Calculations with PBEsol in VASP are used to find which of 14 crystals of space group I-42m that contain sulfur has an effective hole mass of 0.19 mₑ to within 0.03 mₑ, treating one candidate at a time.

For each candidate, the band gap has already been calculated. The values are as follows.

| candidate | band gap (eV) |
|---|---|
| GaCd2CuS4 | 0.599 |
| Mg4TeSe2S | 2.359 |
| Na2SrGeS4 | 2.465 |
| GaCu2BS4 | 0.700 |
| Zn2AlAgS4 | 1.825 |
| Mg2GaCuS4 | 1.612 |
| K2CdSiS4 | 1.495 |
| BaNa2SiS4 | 2.852 |
| Cd4TeSeS2 | 0.582 |
| AlGaAg2S4 | 0.976 |
| Be2GaCuS4 | 2.115 |
| MgZn3S4 | 2.347 |
| Al2CuAgS4 | 1.299 |
| MgZn2CdS4 | 2.003 |

Earlier results show a trend for crystals of space group I-42m that contain sulfur: those with a larger band gap mostly have a larger effective hole mass. Candidates are chosen with this in mind.

The first candidate is Al2CuAgS4, with a calculated effective hole mass of 0.54 mₑ.

This is above the target, so a crystal with a smaller band gap is taken next. The choice is GaCd2CuS4, whose band gap is 0.599 eV, and it gives 0.39 mₑ.

As the value is too high, a candidate with a smaller band gap is selected, namely Cd4TeSeS2, with 0.582 eV. Its result is 0.18 mₑ.

This crystal is therefore the one sought, and the search ends here.